# Searching crystals of two elements for a target bulk modulus

The task is to find which of 10 crystals of two elements has a bulk modulus of 115 GPa, within 6 GPa. We calculate the bulk modulus for one candidate at a time with PBEsol in the unnamed code. Earlier calculations give the volume per atom for each of the candidates, as listed below.

```
candidate            volume per atom (Å³)
ScNi2 (cubic Laves)                13.168
LiAu2 (CdI2 type)                  15.737
Mn2Al (I4/mmm)                     11.210
Y2Se3 (P-3m1)                      25.780
AlAg (P-6m2)                       16.388
PtPb (NiAs type)                   21.909
Sn3Sb (Pmmm)                       28.060
V7Rh (Im-3m)                       12.898
GdBi (rock salt)                   31.203
Al3Mo4 (P6/mmm)                    14.667
```

The choice is guided by what earlier results show for crystals of two elements: where the volume per atom is larger, the bulk modulus is mostly lower.

The search begins with ScNi2. Its bulk modulus is 159 GPa. We are above the target. The next crystal, AlAg, has a larger volume per atom (16.388 Å³) and gives 100 GPa. A linear estimate from the last two results points to a volume per atom of roughly 15.569 Å³. The closest candidate left is LiAu2, at 15.737 Å³, which gives 109 GPa. This is the crystal we were looking for, so the search stops here.